Sought is a crystal among 11 crystals that contain tin whose minimum direct gap is 1.33 eV (within 0.10 eV). Candidates are calculated one after the other with MS2, using VASP. The crystal structures had been relaxed with PBE before these calculations. Known values of mean atomic mass for all candidates are given in the following table.

```
candidate,structure,mean atomic mass (u)
SnC,wurtzite,65.4
Ba2TiSnO6,P4/mmm,53.7
Ge2SnSe3,Cm,83.5
Tl2CdSnTe4,I-42m,143.8
SnPbO3,I4/m,74.8
Sn5Te2SeS2,I4mm,99.2
Si3Sn2,R3m,64.3
BaSnO3,cubic perovskite,60.8
Sr2HfSnO6,P4/mmm,56.8
GeSn3O8,C2/m,46.4
TiSnPb2O6,Amm2,67.7
```

The candidates were chosen with the help of a trend seen in earlier results for crystals that contain tin: where the mean atomic mass is higher, the minimum direct gap is mostly smaller.

The search is started with SnC. Its minimum direct gap is found to be 0.81 eV.

Too low a value is found, so the search moves to a lower mean atomic mass. For Ba2TiSnO6, with 53.7 u, 2.95 eV is obtained.

The linear estimate from the last two results is a mean atomic mass of about 62.6 u. The remaining candidate nearest to that is Si3Sn2, at 64.3 u, and it gave 0.33 eV.

Fitting a straight line to the last two results gives a mean atomic mass of about 60.3 u. So BaSnO3 is next, at 60.8 u. Its result is 1.32 eV.

The search ends with BaSnO3, where 1.32 eV is found, after four runs in all.